At which pressure does the lattice parameter a of AlNiRu2 (Heusler) come to 5.8152 Å, within 0.0030 Å? We answer this with PBEsol calculations in VASP. Runs are available at 0, 2, 4, 6 and 8 GPa and at no other setting.

The first run, at 0 GPa, gives 5.8617 Å. It is known that pressure usually shortens the lattice parameters. As the present result is too high, the search continues with 2 GPa and finds 5.8461 Å. The linear estimate from the last two runs points to about 6.0 GPa, so we run at 6 GPa, the closest available setting. It yields 5.8167 Å. With this the search reaches 5.8152 Å within the tolerance and stops.